## Which strain along [001] under uniaxial stress brings the transverse strain of Si4GeC3 (Amm2) to a set value

For Si4GeC3 (Amm2), the transverse strain is to be brought to 0.254 %, within 0.050 %, by choosing the strain along [001] under uniaxial stress. Calculations with r2SCAN in VASP 6.6.1 at different settings settle the question. Calculations are available only at -2, -1, +1 and +2 %, so the answer has to be chosen from among these settings.

We begin at −2 % and obtain 0.541 %.
The result up to now is too high. It is known that a crystal that is stretched in one direction usually shrinks across it, so the setting should be changed in that sense, and we therefore try +1 %, obtaining −0.245 %.
A straight line through the last two runs reaches the target at about −0.9 %. The nearest available setting is −1 %, which gives 0.258 %.
With this result inside the tolerance, the search is finished.